Using the unnamed code with r2SCAN, the effective hole mass is calculated for one of 12 crystals that contain oxygen after another, until one comes within 0.1 mₑ of 2.1 mₑ. For each candidate, the band gap is known from earlier calculations:

```
candidate	structure	band gap (eV)
SiGeSn2O8	Immm	2.334
CaZnO2	P-6m2	1.300
Sr3Ti2O7	I4/mmm	2.345
Ba3SrMo4O16	P1	4.408
LuInO3	R-3c	1.909
MgNb2O6	C2/m	4.394
CaAlAsO	P6_3mc	2.536
ZnO	P4_2/mnm	1.207
Sc2ZnO4	spinel	3.662
LaLuAl2O6	I-42m	4.374
ThTi2O6	C2/c	3.662
Na2MoO4	Cmcm	4.805
```

Among crystals that contain oxygen, a larger band gap has mostly gone with a larger effective hole mass in earlier results. That is a useful guide for picking the next candidate.

The search starts with LuInO3, which gives 0.8 mₑ. That is below the target. Next comes Sc2ZnO4, with a larger band gap of 3.662 eV, and it gives 1.0 mₑ. Since the result is below the target, a crystal with a larger band gap comes next. Na2MoO4, at 4.805 eV, gives 2.1 mₑ. That matches 2.1 mₑ within the tolerance, so this crystal is the one sought, found after three runs.